**Matching a required electron affinity within films that contain aluminium**

The search covers 12 films that contain aluminium. Electron affinity is calculated successively with PBE0@PBE in GPAW until a value within 0.040 eV of 3.840 eV is found. Before the property calculations, each structure was relaxed with PBE.

Earlier calculations give the following band gap for each candidate.

| candidate | crystal structure | film | band gap (eV) |
|---|---|---|---|
| AlNO4(100) | I-4 | 4.6 Å | 5.77 |
| AlGaO3(100) | C2/m | 17.7 Å | 5.51 |
| Al2GaB3P3N3(10-10) | P31m | 14.3 Å | 2.80 |
| InAlN2(110) | I-42d | 5.0 Å | 2.40 |
| AlGaInP3(010) | Cm | 8.0 Å | 2.83 |
| AlGaB2N4(11-20) | P3m1 | 5.8 Å | 3.98 |
| AlGa2InP4(010) | Cm | 9.9 Å | 2.41 |
| Al4GaAs2P3(100) | Imm2 | 5.9 Å | 1.69 |
| AlB2P3(110) | Cmc2_1 | 10.3 Å | 2.39 |
| Al2AsP(010) | Cm | 17.9 Å | 2.38 |
| Al2SbP(11-20) | R3m | 4.1 Å | 3.22 |
| GaAlAs2(100) | C2 | 8.1 Å | 2.40 |

In earlier results for films that contain aluminium, band gap and electron affinity mostly move in opposite directions: a larger band gap means a smaller electron affinity. This informs which candidate is tried. First calculated: Al2AsP(010), with an electron affinity of 3.917 eV. This is too high, so a crystal with a larger band gap is next: AlGa2InP4(010), with 2.41 eV. It gives 3.769 eV. The value is too low. InAlN2(110), whose band gap is smaller at 2.40 eV, is calculated next and gives 3.854 eV. This is the crystal being searched for, and the search ends.